Selecting among crystals that contain zinc by mean nearest-neighbour distance

Which of the 9 crystals that contain zinc has a mean nearest-neighbour distance of 2.344 Å? A result within 0.030 Å is accepted, and the mean nearest-neighbour distance is obtained for each candidate separately from r2SCAN+D3(BJ) calculations in the unnamed code.

The following table gives the known mean atomic mass of every candidate.

```json
[
  {"candidate": "ZnCd3Te4", "structure": "P-43m", "mean atomic mass (u)": 114.1},
  {"candidate": "Sc2ZnSiO6", "structure": "I4/m", "mean atomic mass (u)": 27.9},
  {"candidate": "Mg3Zn2O5", "structure": "R-3m", "mean atomic mass (u)": 28.4},
  {"candidate": "ScZn3InO6", "structure": "R3m", "mean atomic mass (u)": 41.1},
  {"candidate": "MgZn3S4", "structure": "P3m1", "mean atomic mass (u)": 43.6},
  {"candidate": "Zn3Hg3Te2Se3S", "structure": "P31m", "mean atomic mass (u)": 110.2},
  {"candidate": "Zn3CdS4", "structure": "Amm2", "mean atomic mass (u)": 54.6},
  {"candidate": "Zn3Hg3TeSe3S2", "structure": "P31m", "mean atomic mass (u)": 102.2},
  {"candidate": "ZnCN2", "structure": "I-42d", "mean atomic mass (u)": 26.4}
]
```

Among crystals that contain zinc, a higher mean atomic mass has mostly been found to go with a larger mean nearest-neighbour distance. The choice of candidates is guided accordingly.

1. The first candidate chosen is Zn3Hg3TeSe3S2. Its mean nearest-neighbour distance is calculated as 2.465 Å.
2. A value above the target calls for a crystal with a lower mean atomic mass. The choice falls on Zn3CdS4 (54.6 u), which yields 2.335 Å.

The search is concluded here, as this crystal gives the required value.